Searching crystals that contain lead for a given Debye temperature

Which of these 12 crystals that contain lead has a Debye temperature of 406.79 K, within 9.00 K? We'll check them one by one, using MACE-MPA-0 in MACE.

Here is what earlier calculations give for the mean nearest-neighbour distance of each candidate.

```
candidate	structure	mean nearest-neighbour distance (Å)
Si4Ge3Pb4C5	Pm	2.11
Zn2GePbO6	R3	1.98
ZrTaPb2O6	P4/mmm	2.22
Ge2Sn5Pb3	R3m	2.80
Ba2Zr4SnPbO12	Amm2	2.19
YPbPSe	P4/mmm	2.96
Cd2Pb3SeS4	R3m	2.87
ZrTi2Pb3O9	Cmm2	2.02
MoPb2	P6_222	2.99
LiGaPb2O6	P-31m	2.09
Pb5Se3S2	C2/m	3.04
Si4Ge3Sn3PbC5	Pm	2.09
```

Earlier results on crystals that contain lead tell us something. Mean nearest-neighbour distances and Debye temperatures mostly move in opposite directions there. A larger mean nearest-neighbour distance points to a lower Debye temperature. That guides the search.

1. Start with YPbPSe. It comes out at 250.21 K.
2. That's below the target. We go for a smaller mean nearest-neighbour distance: Ba2Zr4SnPbO12, with 2.19 Å. Result: 402.66 K.

So this is the crystal we were looking for.